Which of 12 crystals of space group C2/m that contain nitrogen has a formation energy of -0.39 eV/atom, within 0.04 eV/atom? The formation energy is calculated with vdW-DF-cx in SIESTA, one candidate at a time.

The following table gives each candidate with its volume per atom, taken from earlier calculations.

| candidate | volume per atom (Å³) |
|---|---|
| HfMo3N4 | 10.4 |
| NbNO | 13.6 |
| Zr3CN2 | 12.3 |
| TaNO | 13.5 |
| ZrHfN2 | 11.7 |
| HfNb3N4 | 11.1 |
| Zr2Hf2CN3 | 12.0 |
| HfTiN2 | 10.6 |
| HfMoN2 | 10.7 |
| HfRu3N4 | 10.3 |
| Hf4CN3 | 11.8 |
| Sc5InN6 | 11.5 |

Since earlier results for crystals of space group C2/m that contain nitrogen mostly pair a larger volume per atom with a lower formation energy, the candidates are chosen accordingly.

A first calculation for HfNb3N4 gives -1.50 eV/atom.

This lies below the target. With its smaller volume per atom of 10.3 Å³, HfRu3N4 is calculated next and gives -0.37 eV/atom.

The crystal matches the target value -0.39 eV/atom within the tolerance, which ends the search.